The search covers 14 crystals that contain selenium. The goal is a minimum direct gap of 1.54 eV, within 0.04 eV. Each candidate is calculated in turn with PBE+D3(BJ) in the unnamed plane-wave code.

Earlier calculations provide the mean nearest-neighbour distance of every candidate. The table shows them.

```json
[
  {"candidate": "Mo4Se3S5", "structure": "P3m1", "mean nearest-neighbour distance (Å)": 2.443},
  {"candidate": "W2SeS3", "structure": "Cm", "mean nearest-neighbour distance (Å)": 2.427},
  {"candidate": "Ga6Se5S", "structure": "Cm", "mean nearest-neighbour distance (Å)": 2.434},
  {"candidate": "CaSe2", "structure": "I4/mmm", "mean nearest-neighbour distance (Å)": 2.646},
  {"candidate": "W2Mo2Se7S", "structure": "Cm", "mean nearest-neighbour distance (Å)": 2.498},
  {"candidate": "GaInSe2", "structure": "R3m", "mean nearest-neighbour distance (Å)": 2.570},
  {"candidate": "WMo3Se4S4", "structure": "Cm", "mean nearest-neighbour distance (Å)": 2.440},
  {"candidate": "InSb3Se6", "structure": "R3m", "mean nearest-neighbour distance (Å)": 2.802},
  {"candidate": "WMoTe2Se2", "structure": "P-6m2", "mean nearest-neighbour distance (Å)": 2.629},
  {"candidate": "In2SeS", "structure": "P-3m1", "mean nearest-neighbour distance (Å)": 2.597},
  {"candidate": "W3MoSe8", "structure": "P-6m2", "mean nearest-neighbour distance (Å)": 2.532},
  {"candidate": "Al8Te2Se3S3", "structure": "P3m1", "mean nearest-neighbour distance (Å)": 2.455},
  {"candidate": "W4TeSe7", "structure": "P3m1", "mean nearest-neighbour distance (Å)": 2.551},
  {"candidate": "Sn3Se5S", "structure": "Cm", "mean nearest-neighbour distance (Å)": 2.681}
]
```

Earlier results on crystals that contain selenium give a trend. Where the mean nearest-neighbour distance is larger, the minimum direct gap is mostly smaller. The choice of candidate follows it. The first calculation, for Ga6Se5S, gives 0.93 eV. This is below the target. A candidate with a smaller mean nearest-neighbour distance is needed, and W2SeS3 (2.427 Å) is chosen. It gives 1.52 eV. This crystal is the one sought. No further candidates need checking.